This search looked for the biaxial strain in the (010) plane that brought the mean nearest-neighbour distance of ZrTiO4 (Pmn2_1) to 1.882 Å, within 0.001 Å, using PBEsol calculations in GPAW. Runs were possible only at -1.6, -0.8, 0, +0.8 and +1.6 %.

A first run was made at -1.6 %, giving 1.875 Å. The value so far was too low. Since stretching a crystal usually moves its atoms apart, the next run used 0 %, which gave 1.885 Å. From the last two runs, a linear estimate placed the target near -0.48 %. The closest setting that could be used was -0.8 %, where the value was 1.882 Å. The result matched the target of 1.882 Å within the tolerance, and no further runs were made.